The aim is to find the pressure that brings the mean nearest-neighbour distance of TaCrAlC (P-3m1) to 2.1628 Å, within 0.0020 Å. This is done by a sequence of calculations with PBEsol in GPAW. The settings open to calculation are restricted to 0, 5, 10, 15 and 20 GPa.

The search is begun at 0 GPa, where 2.2097 Å is obtained. Because the current result is too high and pressure usually brings the atoms closer together, the search proceeds to 5 GPa. The value found there is 2.1942 Å.

A straight line through the last two runs reaches the target at about 15.1 GPa. The nearest available setting is 15 GPa, which gives 2.1675 Å. A further step in the same direction is needed, and the run at 20 GPa gives 2.1558 Å. Between 15 GPa and 20 GPa, which are adjacent among the available settings, the result passes through the target of 2.1628 Å. Neither setting, however, gives a value within the tolerance. The nearest value, 2.1675 Å, is found at 15 GPa, and a straight line between the two results meets the target at about 17.0 GPa.

A summary of every run described so far is provided below, with the runs listed in the order in which they were made.

| pressure (GPa) | mean nearest-neighbour distance (Å) |
|---|---|
| 0 | 2.2097 |
| 5 | 2.1942 |
| 15 | 2.1675 |
| 20 | 2.1558 |